### Adjusting biaxial strain in the (001) plane to reach a target volume per atom in TiSi (Pnma)

At which biaxial strain in the (001) plane does the volume per atom of TiSi (Pnma) reach 15.3 Å³, within 0.1 Å³? Calculations with PBEsol in VASP answer the question. Calculations are available only at 0, +1.2, +2.4 and +3.6 %.

Starting at 0 %, the result is 14.5 Å³. So far the value is too low. It is known that stretching a crystal usually gives it more volume, and this points to +1.2 % as the next setting. The calculation there gives 14.8 Å³. On a straight line through the last two runs, the target falls at roughly +3.2 %. The next run is therefore at +3.6 %, which gives 15.3 Å³. This meets the target of 15.3 Å³ within the tolerance, which ends the search.

The table below lists all of these runs in the order in which they were made.

| strain (%) | volume per atom (Å³) |
|---|---|
| 0 | 14.5 |
| 1.2 | 14.8 |
| 3.6 | 15.3 |